At what biaxial strain in the (0001) plane does the mean nearest-neighbour distance of Nb2AlC (P6_3/mmc) come to 2.354 Å, within 0.001 Å? This is settled by calculations with PBE in Quantum ESPRESSO 7.5. Calculations are available only at -1.5, -0.75, 0, +0.75 and +1.5 %.

The initial run at +0.75 % yields 2.362 Å. The value so far is too high. Since stretching a crystal usually moves its atoms apart, the next setting is −0.75 %, which gives 2.354 Å. The search thus ends after two runs, the target of 2.354 Å being met within the tolerance.